Calculations with rev-vdW-DF2 in CP2K are used to find the strain along [001] under uniaxial stress for which Cd2Sn2Te3Se (Pmm2) attains a density of 6.356 g/cm³, to within 0.007 g/cm³. The settings considered here are restricted to -2.4, -1.2, 0, +1.2 and +2.4 %.

A first calculation at 0 % gives 6.395 g/cm³. It is known that stretching a crystal usually lowers its density. With the current value too high, the calculation was therefore repeated at +1.2 %, which yielded 6.359 g/cm³. This lies within the tolerance, and the search was concluded after two runs.